## Looking through crystals of three elements for a set value of minimum direct gap

Using optB88-vdW in SIESTA, we go through 11 crystals of three elements one at a time, looking for a minimum direct gap of 1.069 eV within 0.070 eV. The geometries come from an earlier relaxation with PBE+D3(BJ). For each candidate we already know the mean atomic mass, shown in the table below.

| candidate | structure | mean atomic mass (u) |
|---|---|---|
| W2TeS3 | P3m1 | 99 |
| WSeS | Cm | 98 |
| MoSeS | Imm2 | 69 |
| SiGeN2 | P3m1 | 32 |
| AlB7N8 | P-6m2 | 13 |
| AlB7N8 | Cmm2 | 13 |
| W2TeSe3 | P3m1 | 122 |
| Ga2SeS | P-6m2 | 63 |
| ZrSeS | P3m1 | 67 |
| Hf4Se5S3 | Cm | 100 |
| Mo4Se3S5 | P3m1 | 65 |

Earlier results for crystals of three elements show that those with a higher mean atomic mass mostly have a smaller minimum direct gap. We use this to guide the choice. We begin with Hf4Se5S3, which gives 0.428 eV. That is too low, so next we take a crystal with a lower mean atomic mass: MoSeS, whose mean atomic mass is 69 u. It gives 1.399 eV. Above the target, so we choose WSeS, whose mean atomic mass of 98 u is higher, and obtain 1.456 eV. Contrary to the tendency, the result for WSeS moves away from the target. Other factors besides the mean atomic mass matter, and we go on. Since the result is above the target, we pick W2TeS3, with a higher mean atomic mass of 99 u. Result: 1.083 eV. Close enough to 1.069 eV. This crystal is the one we were after.